This entry looks for the biaxial strain in the (001) plane at which HfTiW2Mo2 (Imm2) has a strain normal to the plane of 2.37 %, within 0.20 %. The runs use PBEsol in Quantum ESPRESSO 7.5. Only -2, -1, +1 and +2 % can be used as settings.

The search starts at +2 %. The result there is -2.20 %.

The value so far is too low. It is known that a crystal that is stretched in a plane usually gets thinner across it. The next setting is therefore -1 %. It gives 1.12 %.

A linear estimate from the last two runs puts the target near -2.1 %. The run is made at -2 %, the closest available setting. The result is 2.28 %.

The search ends here, after three runs. The result is within the tolerance.

All runs described above are listed below in the order they were made.

```
strain (%)  normal strain (%)
2                       -2.20
-1                       1.12
-2                       2.28
```